**Selecting from crystals that contain strontium by Young's modulus**

Among 10 crystals that contain strontium, we look for one with a Young's modulus of 51.08 GPa, within 2.00 GPa. The Young's modulus is calculated with r2SCAN+D3(BJ) in the unnamed plane-wave code for one candidate after another. Earlier calculations give the following values of mean nearest-neighbour distance for the candidates.

| candidate | structure | mean nearest-neighbour distance (Å) |
|---|---|---|
| BaSrZn2S2O2 | Amm2 | 2.251 |
| Sr3LiSbO6 | R-3c | 2.144 |
| SrCa2F6 | I4/mmm | 2.380 |
| SrZnSO | Cmcm | 2.226 |
| BaSrHfTiO6 | Pmm2 | 2.114 |
| SrZrTeO2 | P4/mmm | 2.461 |
| SrCaSbI | P4/mmm | 3.182 |
| Sr6GaN5 | P6_3/mcm | 2.347 |
| Sr3LiTaO6 | R-3c | 2.147 |
| Sr3LiNbO6 | R-3c | 2.149 |

Earlier results for crystals that contain strontium show that those with a larger mean nearest-neighbour distance mostly have a lower Young's modulus. We use this to guide the choice.

1. The search opens with BaSrZn2S2O2. Its Young's modulus is 107.11 GPa.
2. The value lies above the target. Moving to a larger mean nearest-neighbour distance, we calculate SrZrTeO2, whose mean nearest-neighbour distance is 2.461 Å, and get 129.96 GPa.
3. Contrary to the rule of thumb, SrZrTeO2 took us further from the target. The mean nearest-neighbour distance is evidently not the only factor, so we carry on. Since we are above the target, we choose a crystal with a larger mean nearest-neighbour distance. SrCaSbI, at 3.182 Å, gives 50.94 GPa.

This crystal meets the requirement, which completes the search.